This section looks for the biaxial strain in the (111) plane at which Mg3P2 (Pn-3m) has a maximum zone-centre phonon frequency without LO shift of 381 cm⁻¹. A deviation of 1 cm⁻¹ is allowed. The calculations use PBE in VASP 6.6.1. The calculations can only be done at -1.5, -0.75, 0, +0.75 and +1.5 %.

I started at +1.5 %. This gives 370 cm⁻¹. The first result, taken at the outermost setting, was under the target. The search can only move one way from there, so +0.75 % followed, giving 374 cm⁻¹. I drew a straight line through the last two results. It meets the target at about −0.56 %. The nearest setting is −0.75 %, which gives 383 cm⁻¹. The results at −0.75 % and +0.75 % are on opposite sides of the target. I therefore chose 0 %, which lies between them. The result is 377 cm⁻¹. The settings −0.75 % and 0 % are neighbours. The target of 381 cm⁻¹ lies between their results. Neither result is within the tolerance. The closest one is −0.75 %, with 383 cm⁻¹. A straight line between the two results reaches the target at about −0.50 %.